# Tuning the change in volume per atom of H10C14SNO (P2_1/c) by pressure

We run the unnamed code with rVV10 at several values of the pressure until the change in volume per atom of H10C14SNO (P2_1/c) lies within 0.300 % of -8.239 %. Runs are possible only at 0.5, 1, 1.5 and 2 GPa, and the search therefore stays within this set.

We begin with a run at 1 GPa. It gives -5.537 %. Too high. A single run gives no direction, so we add a run at 0.5 GPa, which yields -2.969 %. The last two runs define a line that meets the target at roughly 1.53 GPa. We take the nearest setting, 1.5 GPa, and get -7.580 %. Not far enough yet. The next run goes on to 2 GPa and returns -9.312 %. No setting meets the tolerance. The results for 1.5 GPa and 2 GPa, which are neighbours, bracket the target of -8.239 %. We report 1.5 GPa, with -7.580 %, as the closest, and linear interpolation places the target near 1.69 GPa.